**Determination of the isotropic strain that yields a prescribed minimum direct gap in AlAs (wurtzite)**

The isotropic strain at which the minimum direct gap of AlAs (wurtzite) reaches 1.86 eV, within 0.01 eV, is sought here by calculations with PBEsol in the unnamed plane-wave code. The settings considered here are restricted to -2.24, -1.5, -0.77 and 0 %.

Starting at 0 %, the calculation gives 1.72 eV.

The first calculation used the setting at one end of the range and gave a value below the target. The search was accordingly restricted to the remaining side, where -1.5 % yielded 1.86 eV. The target is thus reached within the tolerance, and the search was completed after two runs.